## Mean nearest-neighbour distance of SiO2 (Fd-3m) as a function of pressure

Problem: at which pressure does the mean nearest-neighbour distance of SiO2 (Fd-3m) reach 1.600 Å, within 0.001 Å? Calculations with PBE in Quantum ESPRESSO 7.5 answer this. Admissible settings: 0, 1.5, 3 and 4.5 GPa. No intermediate values can be computed.

First run: 0 GPa, result 1.616 Å. With the value too high, the next setting is chosen on the side indicated by physics: pressure usually brings the atoms closer together. This gives 3 GPa, with the result 1.606 Å. From the last two runs, a straight line puts the target near 4.8 GPa. Taking the closest setting, 4.5 GPa, gives 1.600 Å. The tolerance is met, so no further run is needed.